Here is the question. At which biaxial strain in the (0001) plane does the volume per atom of AlIn3Sb3N (R3m) reach 27.37 Å³, within 0.06 Å³? We answer it with PET-MAD-S 1.6 calculations in UPET 0.3.1. There are runs at -1.2, 0, +1.2 and +2.4 %. Those are the only settings we can use.

The search begins at +2.4 %, which gives 28.17 Å³.
The value came out too high. What we know is that stretching a crystal usually gives it more volume. So 0 % is the sensible next step. It gives 27.36 Å³.
That result falls inside the tolerance. The search ends here, with two runs in total.